# The share of P replaced by Sb at which Al5As2P3 (Imm2) attains a chosen mean nearest-neighbour distance

Using UPET 0.3.1 with PET-MAD-S 1.6, we looked for the share of P replaced by Sb at which Al5As2P3 (Imm2) attains a mean nearest-neighbour distance of 2.54 Å, accepting results within 0.01 Å. Runs are available at 0, 33.3, 66.7, 83.3 and 100 % and at no other settings.

Our first calculation was done at 0 %. It yields 2.39 Å.

Because the first run was already at a limit of the range and came out too low, the remaining choices all fall on one side. 66.7 % was next in line and produced 2.48 Å.

The direction was right, but the step was too small. A run at 100 % gives 2.54 Å.

That result lies within the tolerance, and no further runs were needed. The search took three runs in total.